Locating a target formation energy among crystals of space group C2/m that contain platinum

Among 12 crystals of space group C2/m that contain platinum, one with a formation energy of −0.3292 eV/atom, within 0.0200 eV/atom, is sought. Candidates are calculated one at a time with PET-OMAD-S in UPET.

The mean atomic mass of each candidate is already known and is listed below.

| candidate | mean atomic mass (u) |
|---|---|
| PdPt | 150.8 |
| Pd2Pt3 | 159.6 |
| Pt2RhTe6 | 139.9 |
| In2PdPt | 132.8 |
| Pt2RuTe6 | 139.6 |
| ZrPtSn2Se8 | 96.3 |
| Pt4SiGe | 146.8 |
| ZrPtSn2S8 | 65.0 |
| Cu6Pt | 82.3 |
| AgAuPt2 | 173.8 |
| InPt4Sb | 169.5 |
| Zr4ZnPt | 104.2 |

Earlier results for crystals of space group C2/m that contain platinum show that those with a higher mean atomic mass mostly have a higher formation energy. The choice of candidate follows this rule.

1. The first candidate is InPt4Sb, with a formation energy of −0.2360 eV/atom.
2. Since the result is too high, Pd2Pt3 is taken next, with its lower mean atomic mass of 159.6 u. It gives −0.0409 eV/atom.
3. For Pd2Pt3, the result departs from the target despite the rule of thumb. The mean atomic mass is evidently not the only factor, and the search proceeds. Since the result lies above the target, the next candidate should have a lower mean atomic mass. The choice is Zr4ZnPt (104.2 u), giving −0.4555 eV/atom.
4. A straight line through the two latest results suggests a mean atomic mass near 121.1 u. The remaining crystal closest to it is In2PdPt (132.8 u), with a result of −0.3392 eV/atom.

With this value inside the tolerance, the search is complete after four runs.